Which of the crystals that contain tin comes closest to a target volume per atom

Among 13 crystals that contain tin, which one reaches a volume per atom of 24.9 Å³, within 0.8 Å³? Candidates are calculated one by one with PBEsol in GPAW 26.7.0. The table lists the known mean atomic mass for each candidate.

| candidate | mean atomic mass (u) |
|---|---|
| Sn2Pb2SeS3 (Cm) | 103.37 |
| ZrSnO4 (Pc) | 45.66 |
| CaTi2SnO6 (P4/mmm) | 35.05 |
| WSnTe3Se (C2/m) | 127.39 |
| CdSnSb2 (R3m) | 118.66 |
| CoNiSn4 (P4/mmm) | 98.74 |
| Si3SnO8 (C2/m) | 27.58 |
| MnSn2 (I4/mcm) | 97.45 |
| ZnSn5O6 (P-3m1) | 62.91 |
| SnP (P-3m1) | 74.84 |
| Nb2SnC (P6_3/mmc) | 79.13 |
| Mg4GeSnO8 (P2/m) | 29.75 |
| Ba3ZrSn2O9 (P-3m1) | 58.98 |

Earlier results for crystals that contain tin show that those with a higher mean atomic mass mostly have a larger volume per atom, which helps guide the choice.

1. I began with WSnTe3Se and got a volume per atom of 30.1 Å³.
2. Too high. Moving to a lower mean atomic mass, the next candidate is Sn2Pb2SeS3 at 103.37 u, giving 25.2 Å³.

It falls within the tolerance, so the crystal has been found.